# Finding a given Young's modulus among crystals of space group P3m1

Among 11 crystals of space group P3m1, the aim is one with a Young's modulus of 231 GPa, within 10 GPa. Candidates are calculated one after another with PET-OMat-S in UPET 0.3.1. The mean nearest-neighbour distance for each candidate, from earlier calculations:

```
candidate    mean nearest-neighbour distance (Å)
ZnCd3Te2Se2                                2.689
Co2RhRu                                    2.516
Mg2Cd4SeS5                                 2.530
Zn2TeSe                                    2.539
ZrNb5CN5                                   2.223
FeCoNi9Pt                                  2.482
BaSrPt2AsP                                 2.752
Mg8Te3SeS4                                 2.537
Co6Cu5Ru3                                  2.516
GeSnPb2                                    2.807
AlCuPt                                     2.562
```

The choice of candidates rests on earlier results for crystals of space group P3m1: those with a larger mean nearest-neighbour distance mostly have a lower Young's modulus.

1. First candidate: Mg2Cd4SeS5, giving 47 GPa.
2. Since the value is too low, the next choice is ZrNb5CN5, whose mean nearest-neighbour distance is smaller at 2.223 Å. The result is 396 GPa.
3. Above the target. FeCoNi9Pt has a larger mean nearest-neighbour distance, 2.482 Å, and gives 234 GPa.

This is the crystal I was looking for, so the search ends here.